The question here is at which biaxial strain in the (001) plane the strain normal to the plane of Al3GaSb4 (P-43m) reaches 1.8 %, within 0.2 %. We answer it with PBEsol calculations in VASP. The available settings are limited to -2, -1, +1 and +2 %.

Starting at +2 %, the result is -2.0 %. Our current value is too low, and a crystal that is stretched in a plane usually gets thinner across it. The search therefore moves to +1 %, which gives -1.0 %. A straight line through the last two runs reaches the target at about -1.8 %. The nearest setting available is -2 %, which gives 1.9 %. The result falls within the tolerance, so the search is finished after three runs.